We have 12 crystals of three elements and want the one whose maximum zone-centre phonon frequency without LO shift is 694 cm⁻¹, within 30 cm⁻¹. Each candidate gets its own PBEsol calculation in VASP 6.6.1, one after another. Here is the volume per atom for each candidate, taken from earlier calculations:

| candidate | volume per atom (Å³) |
|---|---|
| Ca2MgPd2 (Immm) | 22.08 |
| Ca3PbO (Pm-3m) | 22.17 |
| VGaO4 (Cmcm) | 11.53 |
| HfSiTe (P4/nmm) | 20.94 |
| Al3Cu2Ir (P4/mmm) | 13.09 |
| TiPtSi2 (Pmmm) | 13.93 |
| VAlFe2 (Heusler) | 11.21 |
| Al5GaAs6 (P-4m2) | 22.89 |
| Tl2CdTe4 (I-4) | 34.97 |
| Pb5Se4S (I4/mmm) | 27.89 |
| Ti3TaC2 (P6_3/mmc) | 12.65 |
| LiAlO2 (P6_3/mmc) | 9.78 |

We lean on earlier results for crystals of three elements here, which show that those with a larger volume per atom mostly have a lower maximum zone-centre phonon frequency without LO shift.

Beginning with Tl2CdTe4, we get a maximum zone-centre phonon frequency without LO shift of 152 cm⁻¹. Since that is too low, HfSiTe, with a smaller volume per atom of 20.94 Å³, is next. Result: 323 cm⁻¹. We're below the target, so we pick LiAlO2, whose volume per atom of 9.78 Å³ is smaller. That gives 959 cm⁻¹. A straight line through the last two results puts the target at a volume per atom of about 14.43 Å³. Among the candidates left, TiPtSi2 comes nearest with 13.93 Å³, and it gives 367 cm⁻¹. The linear estimate from the last two results is a volume per atom of about 11.64 Å³. Of those left, VGaO4 is nearest, with 11.53 Å³, and it comes out at 951 cm⁻¹. Following a straight line through the last two results lands at a volume per atom near 12.59 Å³. Ti3TaC2, at 12.65 Å³, is the nearest remaining match, and it gives 676 cm⁻¹. With that result, close to 694 cm⁻¹, this crystal is the one the search was looking for.